## The strain along [001] under uniaxial stress required for a chosen volume per atom in CsKHCl (P4mm)

The volume per atom of CsKHCl (P4mm) depends on the strain along [001] under uniaxial stress. We seek the setting that gives 32.76 Å³, within 0.04 Å³, using calculations with optB88-vdW in CP2K 2026.2. Only the settings -1.2, 0, +1.2 and +2.4 % may be used for runs. Intermediate values are not accessible.

The calculation at 0 %, our starting point, gives 33.02 Å³. As the value found so far is too high and stretching a crystal usually gives it more volume, the search continues with -1.2 %. The result at this setting is 32.77 Å³. The result therefore meets the target within the tolerance. In total, two runs were needed.